The task is to find, among 13 films with (010) faces, a crystal with a surface energy of 1.40 J/m² give or take 0.07 J/m². We work through the candidates one by one, using r2SCAN in VASP.

For each candidate, the mean nearest-neighbour distance is already known from earlier calculations. The values are collected in the following table.

| candidate | crystal structure | film | mean nearest-neighbour distance (Å) |
|---|---|---|---|
| PbTe(010) | NiAs type | 11.6 Å | 3.175 |
| Zn2CdHg3Te6(010) | Cm | 6.7 Å | 2.676 |
| TiGeO4(010) | Cmmm | 12.9 Å | 1.864 |
| BaAg2SnS4(010) | I222 | 10.7 Å | 2.516 |
| TiSiO4(010) | Pmc2_1 | 15.3 Å | 1.653 |
| LiInSe2(010) | Pna2_1 | 12.6 Å | 2.533 |
| Cu2SiSeS2(010) | Imm2 | 11.0 Å | 2.180 |
| SiO2(010) | Cc | 8.7 Å | 1.569 |
| AlGa2As3(010) | Imm2 | 12.1 Å | 2.435 |
| Ge2TeSe(010) | Cm | 12.1 Å | 2.589 |
| AgW3(010) | Immm | 4.4 Å | 2.659 |
| HfTi4N5(010) | Immm | 4.3 Å | 2.079 |
| HfTiSe4(010) | P2_1/m | 7.7 Å | 2.455 |

We can use what earlier results tell us about films with (010) faces. In these, the ones with a larger mean nearest-neighbour distance mostly have a lower surface energy, and this steers the search. First up is SiO2(010). Its surface energy is 1.95 J/m². The value lies above the target, so we turn to TiGeO4(010), whose mean nearest-neighbour distance of 1.864 Å is larger. It comes out at 1.07 J/m². From a straight line through the previous two results, the target should sit at a mean nearest-neighbour distance near 1.753 Å. The best match left is TiSiO4(010), whose mean nearest-neighbour distance is 1.653 Å, and it gives 1.43 J/m². This is the crystal we were looking for.